We want to find the strain along [010] under uniaxial stress at which the minimum direct gap of LuYSi2O7 (C2) comes to 5.147 eV, to within 0.005 eV, using RPBE calculations in GPAW 26.7.0. We did not relax the structures with the same method. They had been relaxed with PBEsol before these calculations. We can run the calculation at 0, +0.75, +1.5 and +2.25 %, but not at settings between these values.

At 0 %, the starting point, the result is 5.172 eV.

The first run already used the setting at the end of the range, and its value came out too high. Only settings on one side remain, so the next run used +1.5 %, which gave 5.116 eV.

The last two runs define a straight line that crosses the target at about +0.67 %. At +0.75 %, the closest setting we can use, the result is 5.147 eV.

The value is within the tolerance, and we stopped the search at this point, after three runs in total.